At which biaxial strain in the (0001) plane does the mean nearest-neighbour distance of Si2GeC (R3m) reach 2.0379 Å, within 0.0007 Å? We answer this with calculations using PET-OMat-S in UPET. One practical point before we go on: calculations can be done only at -1.6, -0.8, 0, +0.8 and +1.6 %.

We start at 0 % and get 2.0441 Å. The value so far is too high. Since stretching a crystal usually moves its atoms apart, the next run uses -0.8 %, and it gives 2.0410 Å. The linear estimate from the last two runs is about -1.60 %. The closest setting we can use is -1.6 %, which gives 2.0382 Å. This result is within the tolerance, and we are done after three runs.

Here are all the runs from this walkthrough, shown in the order we ran them.

```json
[
  {"strain (%)": 0, "mean nearest-neighbour distance (Å)": 2.0441},
  {"strain (%)": -0.8, "mean nearest-neighbour distance (Å)": 2.0410},
  {"strain (%)": -1.6, "mean nearest-neighbour distance (Å)": 2.0382}
]
```